**Finding the pressure that gives In (I4/mmm) the wanted density**

The question for this entry: at which pressure does the density of In (I4/mmm) reach 7.12 g/cm³, within 0.07 g/cm³? We answer it with PBE calculations in SIESTA. Runs are possible only at 0, 2, 4 and 8 GPa.

Our first setting is 0 GPa. It gives 6.90 g/cm³. Our last value was too low, and since pressure raises the density, we know where to look next. The run at 2 GPa gives 7.26 g/cm³. The search ends without a match. The target of 7.12 g/cm³ lies between the results for 0 GPa and 2 GPa, which are neighbouring settings, but neither result is within the tolerance. The closer one is 2 GPa, with 7.26 g/cm³. A straight line between the two results reaches the target at about 1.2 GPa.